Using VASP with PBEsol, we search for the thickness of a film with (11-20) faces at which the minimum direct gap of LiInTe2 (P3m1) comes to 0.9 eV within 0.1 eV. Runs are only possible at the following settings: 4.5, 6.8, 9 and 11.3 Å.

We start at 9 Å, which gives 1.1 eV. This is too high, and a single run does not show which way to go, so a second run follows at 6.8 Å. It gives 1.3 eV.

That moved away from the target, so we turn around and try 11.3 Å, which yields 0.9 eV. This is close enough to the target of 0.9 eV, within the tolerance, and the search ends after three runs.